Locating the biaxial strain in the (001) plane at which TaWCN (Pmm2) reached the desired mean nearest-neighbour distance

For TaWCN (Pmm2), the aim was to find the biaxial strain in the (001) plane at which the mean nearest-neighbour distance came to 2.17 Å, to within 0.01 Å. This was done by calculations with PBEsol, using VASP. No settings other than -2, -1, 0, +1 and +2 % could be used for the runs.

Starting at 0 %, the calculation gave 2.20 Å. The current result was too high. As stretching a crystal usually moves its atoms apart, the setting was moved to -1 %, where the value came out at 2.19 Å. By a linear estimate through the last two points, the target lay at about -3.0 %. At -2 %, the nearest setting that could be used, the result was 2.17 Å. With this value inside the tolerance, the search was complete after three runs.

The entries in the table below follow the sequence in which the calculations were performed.

| strain (%) | mean nearest-neighbour distance (Å) |
|---|---|
| 0 | 2.20 |
| -1 | 2.19 |
| -2 | 2.17 |